### Finding the biaxial strain in the (001) plane at which CoNi2S4 (spinel) has a desired density

This study addressed the biaxial strain in the (001) plane required for a density of 5.14 g/cm³ in CoNi2S4 (spinel), within 0.01 g/cm³. The density was calculated with r2SCAN using the unnamed code. Only the settings -2.4, -1.2, 0, +1.2 and +2.4 % were available for the calculations.

The search began at 0 %, which gave 4.98 g/cm³.

Because stretching a crystal usually lowers its density and the last result was too low, the search proceeded to -2.4 %. This run gave 5.14 g/cm³.

The target of 5.14 g/cm³ was thus met within the tolerance, and no further runs were made.